La5Si5I3 (C2/m): adjusting biaxial strain in the (001) plane to reach a chosen density

At which biaxial strain in the (001) plane does the density of La5Si5I3 (C2/m) come to 5.446 g/cm³, within 0.009 g/cm³? We answer this with PET-OMat-S runs in UPET 0.3.1. We can run the calculations only at -3, -2, -1 and 0 %.

First run at 0 %: 5.270 g/cm³. So far the value is too low, and stretching a crystal usually lowers its density. This points to -1 % as the next setting. It gives 5.329 g/cm³. Drawing a straight line through the last two points puts the target near -3.0 %. At -3 %, the nearest option, we obtain 5.446 g/cm³. With 5.446 g/cm³ at -3 %, the 5.446 g/cm³ target is met after three runs.

Below, every run from this note appears in the order of execution.

| strain (%) | density (g/cm³) |
|---|---|
| 0 | 5.270 |
| -1 | 5.329 |
| -3 | 5.446 |